**Mo5SiB2 (I4/mcm): control of the volume per atom by variation of the pressure**

Runs at different values of the pressure were performed with PET-MAD-S 1.6 in UPET in order to bring the volume per atom of Mo5SiB2 (I4/mcm) to 12.288 Å³, within 0.030 Å³. Runs are possible at 0, 2.5, 5, 7.5 and 10 GPa only, and no other settings were considered.

The search is started at 2.5 GPa, which yields 12.486 Å³. Because pressure lowers the volume per atom, and the current value is too high, the search was moved to 7.5 GPa. There, 12.230 Å³ was obtained.

The target lies between the results at 2.5 GPa and 7.5 GPa, so the next calculation is carried out at 5 GPa, giving 12.355 Å³. The target of 12.288 Å³ lies between the results for 5 GPa and 7.5 GPa, which are neighbouring settings, but neither result is within the tolerance. The closest is 7.5 GPa, with 12.230 Å³. Linear interpolation between the two results reaches the target at about 6.3 GPa.